Here the biaxial strain in the (0001) plane is varied until the density of CdZnS2 (P3m1) comes to 4.502 g/cm³, allowing 0.010 g/cm³ either way. Each run is a PBE calculation in ABINIT 10.8.3. Only the following settings can be run: -2.4, -1.2, 0, +1.2 and +2.4 %.

Starting at 0 %, the calculation gives 4.364 g/cm³. The value so far is too low. Since stretching a crystal usually lowers its density, the next setting to try is -2.4 %, which gives 4.507 g/cm³. That falls within the tolerance around the target, which ends the search. Between the runs, an interpolation gives about -2.32 % as the setting for exactly 4.502 g/cm³.